### Searching crystals of space group P31m for a wanted band gap

The question is which of 10 crystals of space group P31m has a band gap of 1.40 eV, within 0.06 eV. The band gap is calculated for one candidate at a time with PBEsol in VASP. The following table shows the formation energy of the candidates, as obtained in earlier calculations.

| candidate | formation energy (eV/atom) |
|---|---|
| CdHg5S6 | -0.2455 |
| ScAl2In3N6 | -0.7458 |
| MgZn2O3 | -1.9006 |
| SiGe5Sn3C9 | 0.5051 |
| Sc2Ga3InN6 | -0.8308 |
| Al2In3BN6 | -0.4361 |
| Mg3Zn5CdSe9 | -0.8229 |
| In6PN5 | -0.0053 |
| Sr3Zn6Sb3As2P | -0.5363 |
| ZnBe3Cd2Te3Se3 | -0.4786 |

For crystals of space group P31m, earlier results suggest that a higher formation energy mostly goes with a smaller band gap, and the choice of candidates follows this.

The calculation for Sr3Zn6Sb3As2P, the first candidate, gives 0.00 eV. The value falls short, so I move to MgZn2O3, where the formation energy is lower (-1.9006 eV/atom). It gives 1.43 eV. This is the crystal that was looked for, so the search ends here.